Here the task is to find which biaxial strain in the (001) plane gives Al2NiCu (P4/mmm) an in-plane stress of -1.68 GPa, within 0.20 GPa, and MACE-MPA-0 calculations in MACE do the work. Keep in mind, though, that runs are possible at -2, -1, +1 and +2 % and nowhere in between.

First we try +1 %. That gives 0.86 GPa. The value so far is too high, and since more stretching needs more tensile stress, the next setting to try is -1 %, which gives -0.80 GPa. The linear estimate from the last two runs is about -2.1 %. We take -2 %, as close as we can get, which gives -1.61 GPa. That result is within the tolerance, and the search ends.